We want to find, among 8 crystals that contain cadmium, a crystal with a band gap of 4.065 eV, allowing 0.200 eV either way. The band gap is calculated one candidate after another with r2SCAN in GPAW. We start from structures that had already been relaxed with PBE+D3(BJ). For each candidate we already know the mean atomic mass, as shown in the following table.

```
candidate  structure  mean atomic mass (u)
CdI2          P6_3mc                 122.1
ZnCdCl4         C2/m                  53.3
ZnCdCl4         P2/m                  53.3
Cd2PI           P3m1                  95.7
Cd2AsI           R3m                 106.7
CdHgBr4        P-4m2                 105.4
Cd2AsCl          R3m                  83.8
CdCl2           R-3m                  61.1
```

Earlier results for crystals that contain cadmium show that mean atomic mass and band gap mostly move in opposite directions, so that a higher mean atomic mass tends to go with a smaller value of band gap. We use this to guide the choice among the candidates.

First we calculate Cd2AsCl and obtain a band gap of 0.000 eV. That falls short, so we pick a candidate with a lower mean atomic mass, namely ZnCdCl4 (C2/m) (53.3 u), which yields 4.294 eV. Since the result is too high, we choose CdCl2, whose mean atomic mass of 61.1 u is higher. The calculation gives 4.045 eV. The result meets the condition, so this is the crystal sought, found after three runs.